Finding the share of Ge replaced by Hf that gives Ge3SnO8 (P2) a chosen mean nearest-neighbour distance

For Ge3SnO8 (P2), we want the share of Ge replaced by Hf that gives a mean nearest-neighbour distance of 1.885 Å within 0.007 Å. Calculations with r2SCAN in VASP 6.6.1 settle this. We can run the calculations at 0, 33.3, 66.7 and 100 %, and at no other settings.

Our first run is at 66.7 %. It yields 1.951 Å.
The value is above the target. Since one run gives no direction, we try 100 % next, which gives 2.030 Å.
From the last two runs, a linear estimate places the target at about 39 %. At 33.3 %, the nearest available setting, we obtain 1.916 Å.
A linear estimate from the last two runs puts the target near 15 %. We run at 0 %, the closest setting available, and get 1.881 Å.
This result is close enough to 1.885 Å, so we stop here.